Screening crystals that contain selenium for a target maximum zone-centre phonon frequency without LO shift

This search covers 13 crystals that contain selenium. We seek a maximum zone-centre phonon frequency without LO shift of 193.1 cm⁻¹ within 10.0 cm⁻¹. Each candidate is calculated in turn with LDA in CP2K. Earlier calculations give the volume per atom of each candidate:

```json
[
  {"candidate": "GeBiSbSe4 (I-4m2)", "volume per atom (Å³)": 25.65},
  {"candidate": "As2Se2O (P4/nmm)", "volume per atom (Å³)": 18.04},
  {"candidate": "TiSnSe4 (C2/m)", "volume per atom (Å³)": 22.60},
  {"candidate": "TiSeS (P3m1)", "volume per atom (Å³)": 18.79},
  {"candidate": "Bi2SbSe3 (P3m1)", "volume per atom (Å³)": 27.62},
  {"candidate": "ZnSnTeSe (P4/mmm)", "volume per atom (Å³)": 24.11},
  {"candidate": "Ge4Se3S (Imma)", "volume per atom (Å³)": 20.35},
  {"candidate": "Fe2SeS (Pmc2_1)", "volume per atom (Å³)": 12.46},
  {"candidate": "TiSnSeS3 (P3m1)", "volume per atom (Å³)": 20.32},
  {"candidate": "ZrSnSe4 (P2/m)", "volume per atom (Å³)": 24.45},
  {"candidate": "Sn3Se4S2 (Cm)", "volume per atom (Å³)": 23.59},
  {"candidate": "Rb4TiSe4 (P-43m)", "volume per atom (Å³)": 33.40},
  {"candidate": "HgPbSeS (Pmm2)", "volume per atom (Å³)": 30.48}
]
```

The choice follows a trend from earlier results for crystals that contain selenium: where the volume per atom is larger, the maximum zone-centre phonon frequency without LO shift is mostly lower.

A first calculation, for TiSeS, gives 362.0 cm⁻¹. Too high, so a crystal with a larger volume per atom is tried: GeBiSbSe4, at 25.65 Å³, which gives 136.0 cm⁻¹. A straight line gives about 23.92 Å³ for the volume per atom. Among the remaining crystals, ZnSnTeSe (24.11 Å³) is nearest. The result is 130.5 cm⁻¹. ZnSnTeSe breaks the rule of thumb. Its result lies further from the target. Other factors besides volume per atom matter. The search continues. Since the value is too low, we try Ge4Se3S. Its volume per atom of 20.35 Å³ is smaller. The result is 194.6 cm⁻¹. The tolerance is met. The search is complete after four runs.